The aim is to find, among 11 crystals that contain sulfur, one with a volume per atom of 22.80 Å³, within 0.30 Å³. Candidates are calculated one at a time with PBEsol in SIESTA 5.4.2. Below, the known mean atomic mass is given for each candidate.

```
candidate,mean atomic mass (u)
ZrS (zinc blende),62
Li2S3 (Cmc2_1),22
Y2Au2S3O (Pm),85
Ga2SiS (I-42d),50
Cd2Hg3Se2S3 (R3m),108
HgPbS2 (P3m1),118
Li4Sn2S5O (Cm),37
Mg2Hg3SeS4 (R3m),86
Mg2Zn2SeS3 (P3m1),44
CsCSN (Pnma),48
Zn2Hg2SeS3 (P3m1),88
```

Earlier results for crystals that contain sulfur show that those with a higher mean atomic mass mostly have a larger volume per atom, and this guides the choice.

Starting with Ga2SiS, the volume per atom comes out as 21.74 Å³. ZrS follows, as its mean atomic mass of 62 u is higher and the last result was too low. The result is 22.99 Å³. With the target of 22.80 Å³ met within the tolerance, this crystal is the one that was looked for.